This section determines the biaxial strain in the (001) plane at which the in-plane stress of CuInS2 (I-42d) reaches 1.3 GPa, within 0.1 GPa. The answer is obtained from PBE calculations in GPAW. The available runs are restricted to the settings -2, -1, +1 and +2 %.

At +1 %, the first run yields 0.7 GPa. As the current value is too low and more stretching needs more tensile stress, the search moves to +2 %. The result there is 1.3 GPa. The result agrees with the target of 1.3 GPa within the tolerance, so no further run is needed.